This search looks among 10 films with (110) faces for an electron affinity of 3.0 eV within 0.1 eV. Candidates are taken one by one, and each is calculated with PBE in VASP 6.6.1. The atomic positions and cell shapes had already been relaxed with PBEsol, not with the method used for these calculations. Earlier calculations provide the band gap of all candidates, listed here.

| candidate | crystal structure | film | band gap (eV) |
|---|---|---|---|
| SiC(110) | zinc blende | 9.2 Å, H-capped | 2.02 |
| GeSn(110) | zinc blende | 10.8 Å, H-capped | 0.51 |
| ZnF2(110) | rutile | 6.7 Å | 3.37 |
| ZnTe(110) | zinc blende | 17.2 Å | 1.64 |
| GaInTl2Se4(110) | P2/m | 17.0 Å | 0.27 |
| Zn2SO(110) | P4/mmm | 7.1 Å | 0.50 |
| NaLiCl2(110) | P4/mmm | 8.1 Å | 5.34 |
| Sc2Si2O7(110) | C2/m | 10.2 Å | 4.25 |
| SiTe2(110) | I-42d | 6.7 Å | 1.02 |
| CdTe(110) | zinc blende | 4.6 Å | 2.00 |

We can use a trend from earlier results for films with (110) faces: those with a larger band gap mostly show a smaller electron affinity.

First, Zn2SO(110) is calculated, with a result of 4.6 eV. Since the result is above the target, the next candidate should have a larger band gap. We choose ZnF2(110) (3.37 eV), which gives 5.0 eV. ZnF2(110) does not follow the rule of thumb, since its result lies further from the target. So the band gap is not all that counts, and the search continues. Since the result is above the target, the next candidate should have a larger band gap. We choose NaLiCl2(110) (5.34 eV), which gives 1.4 eV. We next take Sc2Si2O7(110), whose band gap of 4.25 eV is closest to the linear estimate of 4.46 eV from the last two results. It gives 3.0 eV. The result is within the tolerance, so this is the crystal we were looking for.